Determination of the share of Si replaced by Ge that sets the mean nearest-neighbour distance of Si (P6_3/mmc)

The aim is to find the share of Si replaced by Ge at which Si (P6_3/mmc) has a mean nearest-neighbour distance of 2.45 Å, within 0.01 Å. The mean nearest-neighbour distance is calculated with r2SCAN in VASP 6.6.1. For this search, runs are limited to 0, 12.5, 50, 87.5 and 100 %.

Starting point: 12.5 %, with a result of 2.36 Å. This is below the target. One run does not show which direction raises the value, so a second run is made at 87.5 %. It gives 2.43 Å. The previous step went the right way but fell short. At 100 %, further along, the result is 2.45 Å. This is within the tolerance of the target, and the search stops after three runs.